To find the pressure at which TaIrO4 (P2_1/c) has a change in volume per atom of −6.3 % within 0.2 %, runs at several settings are calculated with MACE-MPA-0 in MACE 0.3.16. Calculations are available only at 5, 10, 15 and 20 GPa.

Starting at 15 GPa, the result is −4.9 %. This is above the target. One run does not show which way to go, so a second run is made at 20 GPa. It gives −6.3 %. The target is reached within the tolerance, and the search finishes here.